**Search over share of Lu replaced by Y for a given transverse speed of sound of LuNiSb (half-Heusler)**

The aim is to find the share of Lu replaced by Y at which the transverse speed of sound of LuNiSb (half-Heusler) reaches 2.833 km/s, to within 0.020 km/s. This is answered with PBEsol calculations in VASP. It should be borne in mind that the workflow permits runs at 0, 25, 50, 75 and 100 % alone.

Run one is made at 100 % and gives 2.926 km/s. The first run was made at one end of the range of settings, and its value came out too high. Only settings on one side of it therefore remain, so 50 % was run next, giving 2.746 km/s.

Fitting a straight line to the last two results puts the target at roughly 74 %. The closest setting that can be used is 75 %, and it gives 2.829 km/s. This falls within tolerance, so the search is complete after three runs.